Among 9 sheets that contain fluorine, we look for one with a minimum direct gap of 3.7 eV within 0.1 eV, calculating candidates one at a time with rev-vdW-DF2 in VASP.

The mean nearest-neighbour distance of each candidate, known from earlier calculations, is listed below.

| candidate | form | mean nearest-neighbour distance (Å) |
|---|---|---|
| PtAsF | single layer | 2.354 |
| TlF | 4 layers | 2.471 |
| SnPbNF | single layer | 2.305 |
| WO2F2 | 3 layers | 1.822 |
| CaSnI2F2 | single layer | 2.708 |
| SrBiS2F | 2 layers | 2.568 |
| BaSnF4 | 2 layers | 2.345 |
| PbIF | 2 layers | 2.832 |
| SnF4 | 2 layers | 1.968 |

Since earlier results for sheets that contain fluorine show that a larger mean nearest-neighbour distance mostly goes with a smaller minimum direct gap, the choice follows this trend. The first candidate, PtAsF, gives 2.1 eV. This is too low, so a crystal with a smaller mean nearest-neighbour distance follows: WO2F2 (1.822 Å), which gives 3.7 eV. This result is within tolerance of the target, so this is the crystal sought.